For EuAl9Co2 (P6/mmm), we search for the strain along [1-100] under uniaxial stress that gives a volume per atom of 17.759 Å³, within 0.020 Å³. Each run uses PBE in VASP. We pick the answer from 0, +1.5, +3 and +4.5 %, because those are the only settings we can run.

The first run, at 0 %, gives 17.367 Å³. The current value is too low. Physics tells us that stretching a crystal usually gives it more volume. On that basis we pick +1.5 % next and get 17.491 Å³.

The linear estimate from the last two runs points to about +4.7 %, so we run the nearest setting, +4.5 %, and get 17.766 Å³. The run at +4.5 % gives 17.766 Å³ and so meets the target of 17.759 Å³.